A crystal with the chosen basal-plane Drude plasma energy among crystals that contain barium

Among 13 crystals that contain barium, which one reaches a basal-plane Drude plasma energy of 5.66 eV, to within 0.10 eV? Candidates are calculated one by one with PBEsol in the unnamed plane-wave code.

The volume per atom of each candidate is known from earlier calculations and is listed below.

```
candidate          volume per atom (Å³)
BaIn4 (I4/mmm)                   29.286
BaGa3Pt (I4mm)                   21.264
BaNi2P2 (I4/mmm)                 17.656
BaAu2 (P6/mmm)                   27.190
BaRu2As2 (I4/mmm)                20.691
BaCuGe3 (I4mm)                   20.477
BaMgAl3 (I-4m2)                  24.435
BaRh2P2 (I4/mmm)                 19.155
BaAl2AuGe (I4mm)                 21.799
BaNi2As2 (I4/mmm)                19.284
BaNiCu2 (R3m)                    19.879
BaAu5 (P6/mmm)                   21.383
BaAg2As2 (I4/mmm)                22.543
```

For crystals that contain barium, those whose volume per atom is larger have mostly had a basal-plane Drude plasma energy that is lower, according to earlier results. That guides which candidate comes next.

1. First candidate: BaRh2P2, with a basal-plane Drude plasma energy of 4.40 eV.
2. The result is below the target. I turn to a crystal with a smaller volume per atom, BaNi2P2 (17.656 Å³), which gives 5.63 eV.

The search is complete after two runs, since this crystal is the one that was looked for.